# Finding the thickness of a film with (11-20) faces at which NbN (WC type) reaches a target work function

At which thickness of a film with (11-20) faces does the work function of NbN (WC type) reach 3.692 eV, within 0.007 eV? I answer this with PBE+SOC calculations in SIESTA. All calculations start from structures relaxed with PBEsol. Available settings: 4.4, 5.9, 7.3 and 8.8 Å. Calculations at other settings are not possible.

Run one, at 5.9 Å: 3.632 eV.
Too low so far. I probe 7.3 Å to see which way the value moves, and obtain 3.675 eV.
That moved toward the target without reaching it. The next run is further on, at 8.8 Å, and gives 3.692 eV.
It matches the target of 3.692 eV within the tolerance. Search complete.